Selection of a crystal with a target mean nearest-neighbour distance from crystals of space group Amm2

From a set of 9 crystals of space group Amm2, a crystal with a mean nearest-neighbour distance of 2.08 Å, allowing a deviation of 0.04 Å, is to be found. Each candidate is calculated individually in SIESTA at the LDA level. Before the search, the mean atomic mass of each candidate is already available, as shown in the following table.

| candidate | mean atomic mass (u) |
|---|---|
| MgSb2 | 89 |
| Zn3CdO4 | 47 |
| ZrHf2NbO8 | 56 |
| Sr2Zr2Te3Se3 | 98 |
| NbSe2F | 67 |
| SiGe7 | 67 |
| Al3CoNiCu | 44 |
| CuAuPd4Sn2 | 115 |
| NbWO5 | 51 |

In earlier results for crystals of space group Amm2, the mean nearest-neighbour distance is mostly larger when the mean atomic mass is higher. The selection of candidates is based on this.

1. The search starts with Sr2Zr2Te3Se3, which gives 2.84 Å.
2. A lower mean atomic mass is sought in the next candidate because the last result lies above the target. This leads to NbWO5, with 51 u, which gives 1.89 Å.
3. Drawing a straight line through the last two points, the target should sit near a mean atomic mass of 60 u. ZrHf2NbO8 is nearest among those left, with 56 u, and comes out at 2.06 Å.

With this result inside the tolerance, the crystal is identified as the one sought, after three runs.